Among 10 crystals that contain hafnium, one with a minimum direct gap of 5.00 eV, within 0.10 eV, is sought. Calculations use HSE06 in the unnamed plane-wave code, one candidate per run.

The mean atomic mass of each candidate is already known and is listed below.

```
candidate           mean atomic mass (u)
HfCdO3 (R-3)                       67.78
Ba3HfTi2O9 (P-3m1)                 55.35
HfSe2 (Pca2_1)                    112.14
HfS2 (Pca2_1)                      80.87
HfPbO3 (R3m)                       86.74
MgHfN2 (I4_1/amd)                  57.70
Ba2ZrHfO6 (P4/mmm)                 64.04
HfTiZn2O6 (R3)                     45.31
ScHfTaO6 (P4_2nm)                  55.60
HfMnIrGe (F-43m)                  124.57
```

For crystals that contain hafnium, earlier results show that those with a higher mean atomic mass mostly have a smaller minimum direct gap. The next candidate is chosen on this basis.

1. The search starts with HfSe2, which gives 1.90 eV.
2. To raise the value, a crystal with a lower mean atomic mass is taken: MgHfN2, at 57.70 u. Its result is 1.79 eV.
3. The rule of thumb fails for MgHfN2, whose result moved away from the target. The mean atomic mass is not the sole influence. Further candidates follow. Since the value falls short of the target, HfTiZn2O6 is chosen next for its lower mean atomic mass of 45.31 u. Result: 5.02 eV.

The target of 5.00 eV is met by this crystal, and the search stops here.